For SnPbTeSe (R3m), which pressure gives a lattice parameter a of 4.3494 Å, within 0.0040 Å? Each run is a PBEsol calculation in VASP. Runs can be made only at 0, 1, 2 and 3 GPa. Settings in between cannot be run.

A first calculation at 0 GPa yields 4.3805 Å.

Because pressure usually shortens the lattice parameters and the current value is too high, the next setting to try is 1 GPa. This yields 4.3518 Å. That meets the tolerance, and the search stops after two runs.